**A target maximum zone-centre phonon frequency without LO shift among crystals that contain tellurium**

The search covers 13 crystals that contain tellurium and stops at one whose maximum zone-centre phonon frequency without LO shift is 245 cm⁻¹, within 7 cm⁻¹. Calculations use Stillinger-Weber in LAMMPS 22 Jul 2025, one candidate per run. The table below collects the mean nearest-neighbour distance of all candidates, as obtained in earlier calculations.

| candidate | mean nearest-neighbour distance (Å) |
|---|---|
| Zn3Te2Se (P3m1) | 2.551 |
| Cd6Te2SeS3 (Pmm2) | 2.602 |
| ZnTe (wurtzite) | 2.642 |
| Cd2Hg3Te2Se3 (R3m) | 2.670 |
| Cd2Hg2TeS3 (P3m1) | 2.557 |
| CdHg2Te2Se (Imm2) | 2.720 |
| Zn4Hg2Te4SeS (C2) | 2.550 |
| Hg4TeSe3 (Cm) | 2.654 |
| Zn4TeSeS2 (Cm) | 2.413 |
| ZnHg2Te2Se (Imm2) | 2.648 |
| Zn3Cd2Te3Se2 (R3m) | 2.573 |
| Hg5TeSe4 (I-4m2) | 2.654 |
| ZnCdTeSe (Pmm2) | 2.570 |

Earlier results for crystals that contain tellurium show that those with a larger mean nearest-neighbour distance mostly have a lower maximum zone-centre phonon frequency without LO shift. The search uses this to choose the next candidate.

Calculation of ZnCdTeSe comes first and gives 302 cm⁻¹. Since the value is above the target, a crystal with a larger mean nearest-neighbour distance is chosen next. This is ZnTe, at 2.642 Å, and it gives 280 cm⁻¹. To lower the result, the search moves to a larger mean nearest-neighbour distance, choosing Cd2Hg3Te2Se3 (2.670 Å). Its result is 241 cm⁻¹. Cd2Hg3Te2Se3 meets the target of 245 cm⁻¹ with 241 cm⁻¹, after three runs.